Search for a target transverse speed of sound among crystals that contain sodium

Among 15 crystals that contain sodium, one with a transverse speed of sound of 2.424 km/s within 0.080 km/s is sought. Candidates are calculated one after another using PBEsol in the unnamed code.

For each candidate, the mean atomic mass is available in advance:

\begin{tabular}{lr}
\hline
candidate & mean atomic mass (u) \\
\hline
NaScZn4N4 (P2/m) & 39 \\
Na3ClF2 (C2/m) & 24 \\
KNaGa2Te4 (I422) & 89 \\
NaLuRhSb (F-43m) & 106 \\
NaH3SeO5 (Cc) & 18 \\
NaMnP (P4/nmm) & 36 \\
NaMgSb (P4/nmm) & 56 \\
NaMoSO (R3m) & 42 \\
NaInS2 (Pna2\_1) & 50 \\
NaMgAs (P4/nmm) & 41 \\
NaIn3Ag2S6 (C2/m) & 65 \\
NaLi3I4 (Pm-3m) & 69 \\
NaLiAl2O4 (C222\_1) & 18 \\
NaLiNb2O6 (C2/c) & 31 \\
NaCdAgSiS4 (I-4) & 50 \\
\hline
\end{tabular}

In earlier work on crystals that contain sodium, crystals with a higher mean atomic mass were mostly found to have a lower transverse speed of sound. The search uses this tendency to select candidates. The search begins with NaIn3Ag2S6, whose transverse speed of sound comes out as 2.200 km/s. The value lies below the target. The search therefore moves to NaMgSb, with a lower mean atomic mass of 56 u, and obtains 2.170 km/s. Contrary to the guide, the result for NaMgSb lies further from the target. The mean atomic mass alone does not decide the outcome, so the search proceeds. A result below the target calls for a crystal with a lower mean atomic mass. The next candidate, NaInS2 (50 u), gives 1.753 km/s. For NaInS2, the value departs from the target rather than approaching it. The mean atomic mass thus accounts for only part of the variation, and further candidates are needed. Since the result is too low, Na3ClF2 is chosen next for its lower mean atomic mass (24 u). Its calculation yields 2.431 km/s. This crystal thus meets the target of 2.424 km/s within the tolerance and ends the search after four runs.